Finding a target effective electron mass among crystals of space group P-43m that contain oxygen

Starting from 10 crystals of space group P-43m that contain oxygen, candidates were calculated one by one with PBE in VASP to find one with an effective electron mass of 0.613 mₑ, within 0.020 mₑ.

The band gap of each candidate was known from earlier calculations and is listed below.

```json
[
  {"candidate": "Cu4SO", "band gap (eV)": 1.14},
  {"candidate": "Hf4SiGe3O16", "band gap (eV)": 4.48},
  {"candidate": "Li3SbO4", "band gap (eV)": 3.31},
  {"candidate": "Na5Li3O4", "band gap (eV)": 2.61},
  {"candidate": "ZrHf3O8", "band gap (eV)": 4.31},
  {"candidate": "Na7LiO4", "band gap (eV)": 2.08},
  {"candidate": "MgZn3O4", "band gap (eV)": 1.27},
  {"candidate": "Hf4Si3GeO16", "band gap (eV)": 4.59},
  {"candidate": "CaZn3O4", "band gap (eV)": 1.45},
  {"candidate": "Ca3ZnO4", "band gap (eV)": 2.45}
]
```

The choice of the next candidate was guided by earlier results for crystals of space group P-43m that contain oxygen: in these, a larger band gap was mostly found together with a larger effective electron mass.

First, Na7LiO4 was calculated, giving 0.343 mₑ. The result was below the target, and the next candidate was chosen with a larger band gap. This was Li3SbO4 (3.31 eV), which gave 0.797 mₑ. A straight line through the last two results put the target at a band gap of about 2.81 eV. Of the crystals left, Na5Li3O4 came nearest (2.61 eV), and it gave 0.405 mₑ. No crystal was found. Over three runs, the computed values, together with the search rule, narrowed the expected band gap to the range from 2.61 eV to 3.31 eV. No untried candidate lay in this range. The closest computed value was 0.797 mₑ, for Li3SbO4.